The mean nearest-neighbour distance of Li2FeOsN6 (R-3) should come to 1.894 Å, within 0.003 Å. Runs with PBE in VASP search for the pressure that gives it. The only available settings are 0, 4, 8 and 16 GPa.

At 0 GPa, the first run gives 1.914 Å. The value so far is too high. Since pressure usually brings the atoms closer together, the next run uses 8 GPa, which gives 1.882 Å. A straight line through the two latest runs hits the target at about 5.0 GPa. At 4 GPa, the nearest available setting, the result is 1.896 Å. This meets the target of 1.894 Å within tolerance, and no further runs are needed.